## Finding the right biaxial strain in the (001) plane for a chosen Drude plasma energy in Ta (bcc)

The question is simple: for which biaxial strain in the (001) plane does the Drude plasma energy of Ta (bcc) come to 8.780 eV, within a margin of 0.010 eV? Calculations with PBE in VASP supply the answer. The calculations can only be run at a fixed set of settings, however: -1.5, -0.75, 0, +0.75 and +1.5 %.

We begin at -1.5 %, which yields 8.806 eV.

The search began at an extreme setting, and the result came out too high. That leaves settings on one side only. Trying -0.75 % next gives 8.780 eV. Close enough to the target of 8.780 eV, that result ends the search.